Among 15 zinc vacancies, the one with a defect formation energy of 2.50 eV, within 0.20 eV, was sought. The defect formation energy was calculated for one candidate at a time with SevenNet-l3i5+D3(BJ) in SevenNet.

Values of the outward shift of the neighbours, obtained in earlier calculations, are available for all candidates and are listed below.

| candidate | crystal structure | defect | mean outward shift of neighbours (Å) |
|---|---|---|---|
| ZnSiN2 | P3m1 | Zn vacancy, cell of 35 atoms | -0.1 |
| ZnAl2Se4 | I-4 | Zn vacancy, cell of 34 atoms | -0.2 |
| Zn2TeSe | R3m | Zn vacancy (next to 1 Se and 3 Te), cell of 27 atoms | -0.3 |
| MgZn4O5 | Cm | Zn vacancy (site 3 of 4), cell of 29 atoms | 0.2 |
| Zn2Al3GaO8 | R-3m | Zn vacancy, cell of 27 atoms | 0.1 |
| ZnIn2S4 | R3m | Zn vacancy, cell of 27 atoms | -0.1 |
| MgZn6Te2Se5 | R3m | Zn vacancy (site 2 of 6), cell of 41 atoms | -0.3 |
| MgZnO2 | P-4m2 | Zn vacancy, cell of 31 atoms | 0.2 |
| Mg2ZnCdO4 | Pmm2 | Zn vacancy, cell of 31 atoms | 0.2 |
| Zn3HgS4 | P-4m2 | Zn vacancy (site 1 of 2), +1.2% biaxial strain in the (001) plane, cell of 31 atoms | -0.2 |
| Zn4Hg2SeS5 | R3m | Zn vacancy (site 1 of 4), cell of 35 atoms | -0.3 |
| ZnO | zinc blende | Zn vacancy, cell of 31 atoms | 0.2 |
| ScZnInO4 | R3m | Zn vacancy, cell of 27 atoms | 0.2 |
| Zn2CdS3 | R3 | Zn vacancy (site 2 of 2), cell of 23 atoms | -0.2 |
| ZnN2O6 | Pa-3 | Zn vacancy, cell of 35 atoms | 0.1 |

For zinc vacancies, earlier results indicate that the defect formation energy is mostly higher where the outward shift of the neighbours is larger. This was taken into account when the candidates were chosen.

The first candidate is the Zn vacancy in Zn2Al3GaO8, whose defect formation energy was calculated as 6.41 eV. This result is too high, so a candidate with a smaller outward shift of the neighbours was taken next: the Zn vacancy in Zn2TeSe, with an outward shift of the neighbours of -0.3 Å. It gave 1.57 eV. As the value fell short of the target, the Zn vacancy in ZnAl2Se4, whose outward shift of the neighbours is larger at -0.2 Å, was calculated next and gave 2.58 eV. Since the result corresponds to the target of 2.50 eV, this crystal was taken as the one sought.